Question: at which strain along [110] under uniaxial stress does the transverse strain of Li3AgBrCl3 (I4mm) reach −0.40 %, within 0.09 %? The answer is obtained from PBE calculations in the unnamed code. Calculations are available only at -2, -1, +1 and +2 %.

Starting at +2 %, the value obtained is −0.95 %. It is known that a crystal that is stretched in one direction usually shrinks across it. As the value so far is too low, the search continued with −1 %. The result was 0.41 %. The straight line through the previous two results meets the target at roughly +0.8 %, so the next run is at +1 %, the closest setting available. It gives −0.45 %. The deviation from the target −0.40 % is within the tolerance, so the search stops here.